# Matching a required density within crystals of space group Fm-3m

The aim is to find which of 15 crystals of space group Fm-3m has a density of 4.8 g/cm³, to within 0.1 g/cm³. The density is calculated for one candidate at a time with PBE in VASP.

The mean atomic mass of each candidate is already known and is listed below.

| candidate | mean atomic mass (u) |
|---|---|
| MnPd6O8 | 54.8 |
| Na2NbSbO6 | 35.7 |
| NaLaZr2O6 | 44.0 |
| Cs2AuPdF6 | 68.3 |
| Cs2AgPdF6 | 59.4 |
| GaSn3 | 106.5 |
| Ni7Pd | 64.7 |
| Cs2CuPdF6 | 55.0 |
| SrCaSn2O6 | 46.1 |
| Fe3Ge | 60.0 |
| AlMo3 | 78.7 |
| Ba3Sb | 133.4 |
| NaSr2LiH6 | 21.1 |
| SrTi2SnO6 | 39.8 |
| SrCaHf2O6 | 58.1 |

The choice is guided by earlier results for crystals of space group Fm-3m: in these, the density is mostly higher where the mean atomic mass is higher. First, NaLaZr2O6 is calculated: 5.1 g/cm³. As the result is too high, the search moves to a lower mean atomic mass, choosing SrTi2SnO6 (39.8 u). This gives 5.4 g/cm³. For SrTi2SnO6 the result moves away from the target, which shows that the mean atomic mass does not decide everything. As the result is too high, the search moves to a lower mean atomic mass, choosing Na2NbSbO6 (35.7 u). This gives 4.8 g/cm³. With this result the crystal sought has been found, and the search ends.